**Finding the biaxial strain in the (0001) plane that gives Ag6TeSe5 (P3m1) a chosen mean nearest-neighbour distance**

We want the biaxial strain in the (0001) plane that brings the mean nearest-neighbour distance of Ag6TeSe5 (P3m1) to 2.5673 Å. A deviation of up to 0.0007 Å is accepted. The runs use PBE, in VASP 6.6.1. The available settings are -4.5, -3, -1.5 and 0 %. No others can be run.

We start at -4.5 %. The result is 2.5532 Å. The result so far is too low. Physics gives a guide here: stretching a crystal usually moves its atoms apart. Following it, we choose -1.5 % and obtain 2.5603 Å. That step went the right way but not far enough. We go further, to 0 %. This gives 2.5675 Å. This is within the tolerance, so the search ends.